We search 9 crystals of three elements for one with a volume per atom of 14.398 Å³, within 0.200 Å³, computing candidates one by one with PBE in VASP.

The table below lists the mean atomic mass of each candidate, which is already known.

```
candidate   structure  mean atomic mass (u)
Hg2TeS           R-3m                140.21
NbVCo6            R3m                 62.18
Li2V4O11         C2/m                 23.16
FeCo6Ni7       P4/mmm                 58.59
DyCo4B4      P4_2/nmc                 49.05
LiZnPd2       Heusler                 71.29
LaFe2Si2       I4/mmm                 61.35
Tb2Ni12Si7        P-6                 58.04
TiCrP4           Pnnm                 37.29
```

Guiding the search is a trend seen earlier in crystals of three elements, whose members with a higher mean atomic mass mostly show a larger volume per atom.

A first run on FeCo6Ni7 yields 11.152 Å³. With the result too low, we turn to LiZnPd2, which has a higher mean atomic mass (71.29 u). Result: 13.871 Å³. Too low. Moving to a higher mean atomic mass, we try Hg2TeS (140.21 u) and get 25.336 Å³. Of all the crystals tried in three runs, LiZnPd2 came closest, at 13.871 Å³. The results and the rule guiding the search point to a mean atomic mass between 71.29 u and 140.21 u for the wanted crystal, yet no untried candidate lies in that window, so the search stops without a match.